**WMo3 (P2/m): choosing the strain along [100] under uniaxial stress to reach a target density**

The question here is at which strain along [100] under uniaxial stress the density of WMo3 (P2/m) reaches 12.21 g/cm³, within 0.01 g/cm³. We answer it with PBE calculations in CP2K. The choice is limited to 0, +1.5, +3 and +4.5 %. Runs at other settings are not possible.

A first run at 0 % yields 12.27 g/cm³. The result so far is too high, and stretching a crystal usually lowers its density. On that basis the search continues with +3 %, which returns 12.13 g/cm³. A linear estimate from the last two runs puts the target near +1.3 %. We run at +1.5 %, the closest setting available, and get 12.21 g/cm³. That is close enough to the target of 12.21 g/cm³, and the search stops after three runs.